Candidates: 11 crystals that contain phosphorus. Target elastic constant C11 126.61 GPa ± 7.00 GPa. One calculation per candidate, PET-OMat-S, UPET 0.3.1.

From earlier calculations, volume per atom is already available for each candidate:

```
candidate           volume per atom (Å³)
Ga5Sb2As2P (R3m)                  25.663
GaB3P4 (P-43m)                    13.848
GaB5As3P3 (P3m1)                  14.065
Ga6Sb3As2P (P3m1)                 26.348
AuPO2 (R-3m)                      13.366
LiFePO4 (R-3)                     11.911
LuCo3P2 (P6/mmm)                  12.854
AlIn7P8 (P-42m)                   25.635
AlGa2In2P5 (I-4m2)                22.955
Cu2PbAsP (P4mm)                   21.204
Zn2SnSbP (P4mm)                   25.081
```

Among crystals that contain phosphorus, those with a larger volume per atom have mostly had a lower elastic constant C11 in earlier results, so the search uses volume per atom as a guide.

Run 1, GaB5As3P3: elastic constant C11 245.66 GPa.

Above target, so larger volume per atom next: AlGa2In2P5, volume per atom 22.955 Å³, gives 128.10 GPa.

That meets the target of 126.61 GPa, so this crystal is the one looked for. Stopped after two runs.